### Looking for the right formation energy among crystals of space group I-4

Out of 8 crystals of space group I-4, which one comes to a formation energy of -0.62 eV/atom, within 0.03 eV/atom? We check the candidates one after another with vdW-DF-cx in SIESTA.

To guide the search, the mean atomic mass of each candidate is listed below:

| candidate | mean atomic mass (u) |
|---|---|
| Cu2ZnSnS4 | 54.93 |
| MgAl2GeN4 | 25.87 |
| MgCdGe2P4 | 50.73 |
| ZnAu2SnS4 | 88.28 |
| ZnAg2SnS4 | 66.01 |
| MgIn2GeN4 | 47.83 |
| MgGa2GeN4 | 36.55 |
| Li2ZnSnS4 | 40.78 |

Among crystals of space group I-4, a higher mean atomic mass has mostly gone together with a higher formation energy in earlier results. That helps decide which candidate to try.

Li2ZnSnS4 goes first, and its formation energy comes out at -1.08 eV/atom. The value lies below the target. A crystal with a higher mean atomic mass should help, so Cu2ZnSnS4 (54.93 u) is next, giving -0.60 eV/atom. With this result, the search is over: this is the crystal we wanted, found after two runs.